**Density of Si3N4 (P31c) as a function of biaxial strain in the (0001) plane**

This section describes a search for the biaxial strain in the (0001) plane that brings the density of Si3N4 (P31c) to 3.191 g/cm³, within 0.005 g/cm³. All runs use PBEsol in VASP 6.6.1. Calculations are available only at the following settings: -1, -0.5, 0, +0.5 and +1 %.

The search begins at +0.5 %, where the result is 3.137 g/cm³.

At this stage the result is too low. It is known that stretching a crystal usually lowers its density. The search therefore moves to 0 %, where the calculated value is 3.160 g/cm³.

A straight line through the last two runs reaches the target at about −0.67 %. The nearest available setting is −0.5 %, which gives 3.182 g/cm³.

The direction of the last step was correct, though the target was not yet reached. A run at −1 %, further along, yields 3.205 g/cm³.

No available setting reproduces 3.191 g/cm³ within the tolerance. The neighbouring settings −1 % and −0.5 % bracket the target, and the better of them, −0.5 %, gives 3.182 g/cm³. A straight line through both results reaches the target at approximately −0.70 %.

The runs described above are listed below in the order in which they were performed.

```json
[
  {"strain (%)": 0.5, "density (g/cm³)": 3.137},
  {"strain (%)": 0, "density (g/cm³)": 3.160},
  {"strain (%)": -0.5, "density (g/cm³)": 3.182},
  {"strain (%)": -1, "density (g/cm³)": 3.205}
]
```